Target: transverse strain of 0.242 % for CrAlFeSb (P2_1), within 0.060 %. Setting to vary: strain along [001] under uniaxial stress. Calculations with PBE in the unnamed plane-wave code. We can compute at -2, -1, +1 and +2 % and at no other settings.

First calculation at +1 % gives -0.281 %. -1 % is next, because a crystal that is stretched in one direction usually shrinks across it and the value so far is too low. It gives 0.276 %. That is within the tolerance. We stop here.